**Screening crystals that contain magnesium for a target Debye temperature**

This section reports on a search among 12 crystals that contain magnesium for one with a Debye temperature of 158 K, with a tolerance of 10 K. Each candidate is calculated in turn with PET-OMAD-S in UPET.

Earlier calculations provide the volume per atom for every candidate, as set out in the following table.

| candidate | volume per atom (Å³) |
|---|---|
| CaMg10Cd (P6/mmm) | 25.4 |
| KMgH3 (cubic perovskite) | 12.6 |
| MgZn5Te3S3 (P31m) | 24.1 |
| MgAlSi (P4/nmm) | 17.8 |
| LuMg3Sc2 (P-3m1) | 23.4 |
| Mg2Zn3TeS4 (R3m) | 22.2 |
| Mg2PI (R-3m) | 23.1 |
| Mg3Zn3TeS5 (P3m1) | 22.3 |
| Mg4Si3SnN8 (R3m) | 11.6 |
| MgIn4CdSe8 (F-43m) | 26.0 |
| MgS (wurtzite) | 22.5 |
| Mg2Sb (I4/mmm) | 23.1 |

Within crystals that contain magnesium, earlier results suggest that the Debye temperature is mostly lower where the volume per atom is larger. The candidates are chosen with this in mind.

1. The first candidate is Mg3Zn3TeS5, whose Debye temperature comes out as 290 K.
2. The result lies above the target. Accordingly, MgIn4CdSe8 was selected, whose volume per atom of 26.0 Å³ is larger. Its calculation yielded 158 K.

This crystal meets the requirement, and the search is accordingly closed.